Finding the biaxial strain in the (100) plane that gives Si3Ge (P-4m2) a chosen band gap

We ask at which biaxial strain in the (100) plane the band gap of Si3Ge (P-4m2) reaches 0.39 eV, within 0.01 eV, and answer with r2SCAN calculations in VASP 6.6.1. Runs are available at 0, +1.2, +2.4 and +3.6 % and at no other setting, so the answer must be one of these.

The first run, at 0 %, gives 0.56 eV. Our first choice is the setting at one end of the range, and the result is too high. Only one side is left to search. We continue with +2.4 %, which gives 0.39 eV. This result meets the target within the tolerance, and the search ends.